Calculations with PBEsol in VASP, done for one candidate at a time, are used to find which of 15 films that contain nitrogen has a band gap of 1.758 eV, within 0.070 eV. Known values of mean nearest-neighbour distance, from earlier calculations, are collected in the table below for all candidates.

| candidate | crystal structure | film | mean nearest-neighbour distance (Å) |
|---|---|---|---|
| Al3P2N(110) | – | 12 Å, N at the surface | 2.1401 |
| AlGa4N5(100) | I-4 | 14.1 Å | 1.8919 |
| InAlN2(010) | Pmc2_1 | 11.5 Å | 1.9394 |
| MoN(11-20) | P6_3/mmc | 7.1 Å | 2.0871 |
| YWN3(001) | C2/c | 8.7 Å | 1.9222 |
| GaInN2(010) | Cm | 5.0 Å | 1.9353 |
| NbNO(001) | P2_1/c | 5.1 Å | 1.9075 |
| HfTi2CN2(10-10) | P-3m1 | 10.7 Å | 2.0550 |
| Zr3CN2(001) | I4/mmm | 20.8 Å | 2.2636 |
| YSc2AlInN5(010) | Imm2 | 4.6 Å | 2.1551 |
| La2Si3N4O3(100) | P-42_1m | 7.8 Å | 1.7542 |
| AlGaPN(11-20) | P3m1 | 8.6 Å | 1.9977 |
| ZrTiN2(11-20) | R-3m | 6.2 Å | 2.0380 |
| GaAlN2(11-20) | R-3m | 7.3 Å | 1.9797 |
| ZnSiN2(11-20) | P3m1 | 7.6 Å | 1.7650 |

Earlier results for films that contain nitrogen show that those with a larger mean nearest-neighbour distance mostly have a smaller band gap. This guides the choice of candidates.

1. For YSc2AlInN5(010), the first candidate, the result is 1.082 eV.
2. Since the result is too low, the next candidate has a smaller mean nearest-neighbour distance. AlGaPN(11-20), with 1.9977 Å, gives 1.069 eV.
3. Against the rule of thumb, AlGaPN(11-20) moved the result away from the target. Clearly the mean nearest-neighbour distance is not the only factor, and the search goes on. Since the result is too low, the next candidate has a smaller mean nearest-neighbour distance. AlGa4N5(100), with 1.8919 Å, gives 0.184 eV.
4. The result for AlGa4N5(100) moved away from the target, against the rule of thumb, so the mean nearest-neighbour distance is not all that counts. The search continues. The next candidate, La2Si3N4O3(100), has a smaller mean nearest-neighbour distance (1.7542 Å), as the last result was too low. It gives 1.713 eV.

The target of 1.758 eV is met within the tolerance by this crystal, and no further candidates are needed.